I wanted to find, among 11 crystals that contain sodium, one with an effective electron mass of 0.466 mₑ give or take 0.020 mₑ. Each candidate was calculated in turn with LDA in VASP. Earlier calculations give the band gap of each candidate, listed in the table below.

```
candidate            band gap (eV)
Na3ICl2 (P-6m2)              2.275
NaLiTaVO6 (R3)               2.186
NaAg2PS4 (P-42_1m)           1.290
Ba6Na2BiAsO12 (R-3)          2.043
Na3Sb (Fm-3m)                0.594
KNa5S6 (Amm2)                0.664
Na3TaSb2O9 (P-3m1)           1.878
NaLi2Sb (P6_3mc)             0.752
NaCaHfNbO6 (F-43m)           2.493
Cs2NaYF6 (Fm-3m)             7.359
Na2Li2TeSe (P4mm)            2.006
```

I chose the next candidate using a trend from earlier results: for crystals that contain sodium, a larger band gap mostly means a larger effective electron mass. For Na3Sb, my first candidate, the effective electron mass is 0.060 mₑ. To bring the value up, Na3TaSb2O9 is chosen for its larger band gap (1.878 eV). Result: 0.294 mₑ. Linearly, the last two results point to a band gap of about 2.822 eV. The nearest remaining crystal is NaCaHfNbO6 with 2.493 eV. It comes out at 0.465 mₑ. So this is the crystal I was looking for.